The minimum direct gap of SiGe2Sn (Pmn2_1) as a function of thickness of a hydrogen-capped film with (100) faces

I sought the thickness of a hydrogen-capped film with (100) faces at which the minimum direct gap of SiGe2Sn (Pmn2_1) comes to 1.39 eV with a tolerance of 0.05 eV, running r2SCAN calculations in the unnamed code at several settings. The available data are limited to the settings 4.1, 6.2, 8.2 and 10.3 Å.

A first calculation at 4.1 Å yields 2.21 eV. I began at one end of the range of settings, and the result there was too high. All remaining candidates lie on the opposite side, so the second run uses 8.2 Å. It gives 1.36 eV. This lies within the tolerance of the target, so I end the search here, after two runs.